Calculations with PBEsol in the unnamed code show at which biaxial strain in the (0001) plane the mean nearest-neighbour distance of Zr3N (R-3c) comes to 2.2392 Å, within 0.0006 Å. The available settings are -2.25, -1.5, -0.75 and 0 %. No others can be used.

The first run, at -1.5 %, gives 2.2353 Å. A value that is too low calls for a change of setting. Since stretching a crystal usually moves its atoms apart, the change went toward -0.75 %. This gave 2.2395 Å.

The run at -0.75 % gives 2.2395 Å, close enough to 2.2392 Å. In total, two runs were needed. An interpolation between the runs gives about -0.804 % for exactly 2.2392 Å.